**A target surface energy among films that contain cadmium**

The search covers 13 films that contain cadmium and stops at one whose surface energy is 0.46 J/m², within 0.02 J/m². Calculations use LDA in Quantum ESPRESSO 7.5, one candidate per run.

The table below collects the mean nearest-neighbour distance of all candidates, as obtained in earlier calculations.

```
candidate,crystal structure,film,mean nearest-neighbour distance (Å)
ZnCd2Te2S(010),Imm2,4.3 Å,2.503
MnCdTe2(11-20),P-3m1,8.1 Å,2.790
CdTe(110),zinc blende,11.4 Å,2.749
Cd5Te4S(11-20),R3m,4.5 Å,2.630
Cd2SeS(100),Pmn2_1,6.2 Å,2.478
ZnCdSe2(11-20),R3m,6.1 Å,2.424
SrMgScCd(110),P4mm,5.2 Å,2.923
Cd2TeSe(11-20),P3m1,4.4 Å,2.583
MgZn3CdS5(11-20),R3m,3.8 Å,2.250
Mg2CdO3(10-10),P-3m1,5.3 Å,1.945
CdSnO3(0001),R-3,9.9 Å,2.065
CdHgSeS(11-20),R3m,4.2 Å,2.465
ZnCdO2(11-20),R3m,8.3 Å,1.947
```

In films that contain cadmium, the surface energy is mostly lower when the mean nearest-neighbour distance is larger, as earlier results show. The search uses this trend to pick candidates.

The first candidate is ZnCd2Te2S(010), with a surface energy of 0.36 J/m². To raise the result, the search moves to a smaller mean nearest-neighbour distance, choosing CdHgSeS(11-20) (2.465 Å). Its result is 0.33 J/m². For CdHgSeS(11-20), the result moved the wrong way. The mean nearest-neighbour distance is therefore not the only factor, and the search continues. To raise the result, the search moves to a smaller mean nearest-neighbour distance, choosing ZnCdSe2(11-20) (2.424 Å). Its result is 0.47 J/m². This crystal is the one that was looked for, and the search ends after three runs.